### Which biaxial strain in the (0001) plane gives Li2MoSnO6 (R-3) the right mean nearest-neighbour distance

So, for Li2MoSnO6 (R-3): which biaxial strain in the (0001) plane brings its mean nearest-neighbour distance to 1.869 Å, to within 0.002 Å? We'll work it out with LDA, using Quantum ESPRESSO. The runs are limited to -4.5, -3, -1.5 and 0 %, with nothing in between.

Our first run is at -3 %, and it comes out at 1.887 Å.

We know that stretching a crystal usually moves its atoms apart. With the current value too high, the sensible next step is -4.5 %, and that gives 1.870 Å. That's within the tolerance of the target, so we can stop here.